Which of 13 crystals that contain zinc has a band gap of 0.840 eV, within 0.100 eV? Band gap is calculated for one candidate at a time with PBEsol+U in Quantum ESPRESSO. Input structures: relaxed with PBE. Each candidate is listed with its known mean atomic mass.

```
candidate           mean atomic mass (u)
Mg2Zn2CdO5 (R3m)                    37.2
ZnTe (wurtzite)                     96.5
MgZn2CdO4 (Pm)                      41.4
ZnCdO2 (P3m1)                       52.4
Cs2CaZnBr6 (Fm-3m)                  85.1
MgZnSi2O6 (R3)                      24.2
Mg3ZnO4 (Pm-3m)                     25.3
MgZnTe2 (P3m1)                      86.2
Mg2Zn3O5 (R3m)                      32.5
MnZnCd2S4 (Cm)                      59.2
MnZnCd2Te4 (Cm)                    106.9
MgZnSe2 (P3m1)                      61.9
MgZnSiGeO6 (R3)                     28.6
```

The choice of the next candidate follows a trend seen in earlier results for crystals that contain zinc: a higher mean atomic mass mostly comes with a smaller band gap.

First calculated: ZnCdO2, with a band gap of 0.000 eV.

Below target. A candidate with a lower mean atomic mass is taken: Mg2Zn3O5, mean atomic mass = 32.5 u, giving 1.654 eV.

Fitting a straight line to the last two points gives a mean atomic mass of about 42.3 u. MgZn2CdO4, at 41.4 u, is the nearest match left. It yields 0.810 eV.

This crystal fits the search, which ends after three runs.